### Choosing the pressure that gives Al6Cu2Ir (P2/m) a target lattice parameter c

This search seeks the pressure for which the lattice parameter c of Al6Cu2Ir (P2/m) equals 6.792 Å within 0.010 Å. All runs are PBEsol calculations in VASP 6.6.1. Only the settings 0, 4, 8, 12 and 16 GPa are available for calculation.

The first run, at 0 GPa, gives 6.902 Å. The search has so far given a value that is too high. We used the fact that pressure usually shortens the lattice parameters to choose the next setting. That setting is 4 GPa. The result is 6.843 Å.

A straight line through the last two runs reaches the target at about 7.5 GPa. The nearest available setting is 8 GPa, which gives 6.788 Å. The deviation from 6.792 Å is within the tolerance. In total, the search took three runs.

All runs described above are collected in the following table in chronological order.

| pressure (GPa) | c (Å) |
|---|---|
| 0 | 6.902 |
| 4 | 6.843 |
| 8 | 6.788 |